### Mean nearest-neighbour distance of PbSe (rock salt) as a function of thickness of a film with (110) faces

Goal: find the thickness of a film with (110) faces at which PbSe (rock salt) has a mean nearest-neighbour distance of 2.825 Å, within 0.004 Å. We use PET-OMAD-S calculations in UPET. The data set covers 4.4, 8.7, 13.1 and 17.4 Å and no other settings.

The search begins at 8.7 Å, with a result of 2.860 Å. Too high. A single run gives no direction, so we try 13.1 Å. The result is 2.884 Å. The last step went the wrong way. The next run is at 4.4 Å, on the other side. It gives 2.823 Å. This is within the tolerance. The search ends here.